# In search of the right thickness of a film with (11-20) faces: the electron affinity of ZnHgSeS (P3m1)

The aim here is to find the thickness of a film with (11-20) faces at which ZnHgSeS (P3m1) attains an electron affinity of 3.814 eV, to within 0.030 eV. The answer comes from calculations with HSE06, run in the unnamed plane-wave code. All structures entered the calculations already relaxed, the relaxation having been done with PBEsol. Calculations are available only at the following settings: 4, 6.1, 8.1 and 10.1 Å.

An initial run is made at 8.1 Å, and it gives 4.033 eV.

The value exceeds the target. Since one point alone gives no direction, a further run follows at 4 Å, yielding 3.480 eV.

With the target enclosed by the runs at 4 Å and 8.1 Å, the search continues at 6.1 Å and obtains 3.820 eV.

With this result inside the tolerance, the search is complete after three runs.